The thickness of a film with (11-20) faces needed for a set electron affinity of CdTe (wurtzite)

Search over thickness of a film with (11-20) faces for CdTe (wurtzite), target electron affinity 3.911 eV within 0.020 eV, using RPBE+D3 in VASP. Before these runs, each structure was relaxed with PBE. Choice of setting is restricted to 7, 9.3, 11.7 and 14 Å.

First run at 7 Å: 3.575 eV. Too low at the first run, which used the outermost setting. The next run therefore uses 9.3 Å and gives 3.704 eV. Still short of the target. Continuing to 11.7 Å gives 3.804 eV. Moving further the same way, to 14 Å: 3.900 eV. The target of 3.911 eV is met within tolerance, so the search stops here.